The task is to pick out, among 12 crystals that contain yttrium, one with a transverse speed of sound of 3.1 km/s, within 0.1 km/s. Each candidate is calculated in turn with MACE-MPA-0+D3(BJ) in MACE. Each candidate comes with a known mean atomic mass, collected in the table below.

<table>
<tr><th>candidate</th><th>mean atomic mass (u)</th></tr>
<tr><td>YAlGa2O6 (R3)</td><td>35.1</td></tr>
<tr><td>YAlO3 (C2/m)</td><td>32.8</td></tr>
<tr><td>LuYTa2O8 (P2)</td><td>62.8</td></tr>
<tr><td>YAlS3 (R32)</td><td>42.4</td></tr>
<tr><td>Y4Cu4Se3SO4 (I4mm)</td><td>58.9</td></tr>
<tr><td>YGaO3 (R32)</td><td>41.3</td></tr>
<tr><td>YScTa2O8 (P2)</td><td>52.0</td></tr>
<tr><td>Y4Cu4SeS3O4 (I4mm)</td><td>53.1</td></tr>
<tr><td>LuYO3 (P3m1)</td><td>62.4</td></tr>
<tr><td>LaYSc2O6 (P-3m1)</td><td>41.4</td></tr>
<tr><td>YAl2CNO (R-3m)</td><td>30.8</td></tr>
<tr><td>YScAlN3 (P3m1)</td><td>33.8</td></tr>
</table>

Among crystals that contain yttrium, the mean atomic mass and the transverse speed of sound tend to move in opposite directions in earlier results, so a higher mean atomic mass points to a lower transverse speed of sound. This helps decide where to look.

The search starts with YGaO3, which gives 3.3 km/s.

Being too high, the result points towards a higher mean atomic mass, so YAlS3 is tried next. Its mean atomic mass is 42.4 u, and it yields 3.1 km/s.

The result sits close enough to the target to settle the matter, and the search ends with this crystal after two runs.